This problem asks for the biaxial strain in the (111) plane that brings the in-plane stress of Y3ScCu4 (Im-3m) to -1.373 GPa, within 0.100 GPa. Each run is a PBE calculation in the unnamed plane-wave code. Runs are possible at -1, -0.5, +0.5 and +1 %, and at no intermediate or other setting.

A first run is made at +1 %. It gives 1.343 GPa.
It is known that more stretching needs more tensile stress. As the value so far is too high, the next setting lies on the side this indicates, and the run at +0.5 % gives 0.681 GPa.
The straight line through the two most recent results meets the target at roughly -1.05 %. At -1 %, the nearest setting available, the result is -1.422 GPa.
This lies within the tolerance of the target value, and no further runs are needed.